Search among 15 crystals of two elements for a minimum optical phonon frequency of 54.1 cm⁻¹, within 10.0 cm⁻¹. Each minimum optical phonon frequency is calculated separately, with PBEsol in SIESTA.

Below is the volume per atom for each candidate, taken from earlier calculations.

```json
[
  {"candidate": "Si3C5 (P-43m)", "volume per atom (Å³)": 9.247},
  {"candidate": "CoNi3 (Cu3Au type)", "volume per atom (Å³)": 10.433},
  {"candidate": "FeSe (NiAs type)", "volume per atom (Å³)": 15.795},
  {"candidate": "TiAl2 (Cmmm)", "volume per atom (Å³)": 15.619},
  {"candidate": "YAg (Cmcm)", "volume per atom (Å³)": 23.406},
  {"candidate": "Si3Sn (P3m1)", "volume per atom (Å³)": 23.654},
  {"candidate": "Ag2Au (CdI2 type)", "volume per atom (Å³)": 16.978},
  {"candidate": "NbAu3 (P4/mmm)", "volume per atom (Å³)": 17.156},
  {"candidate": "Al2In (CdI2 type)", "volume per atom (Å³)": 19.576},
  {"candidate": "CaC2 (I4/mmm)", "volume per atom (Å³)": 15.508},
  {"candidate": "TiPt3 (Cu3Au type)", "volume per atom (Å³)": 14.770},
  {"candidate": "ZrB2 (P6/mmm)", "volume per atom (Å³)": 10.099},
  {"candidate": "TiZn3 (Cu3Au type)", "volume per atom (Å³)": 14.170},
  {"candidate": "CaAl2 (I4/mmm)", "volume per atom (Å³)": 21.564},
  {"candidate": "AlSb (P4/mmm)", "volume per atom (Å³)": 22.139}
]
```

Earlier data on crystals of two elements help here. Those with a larger volume per atom tend to have a lower minimum optical phonon frequency. So the volume per atom points to the next candidate. For ZrB2, the first candidate, the calculation gives 463.5 cm⁻¹. The last result is too high. So a crystal with a larger volume per atom is next: Si3Sn, with 23.654 Å³. It gives 62.5 cm⁻¹. The result is within the tolerance. The search ends with this crystal.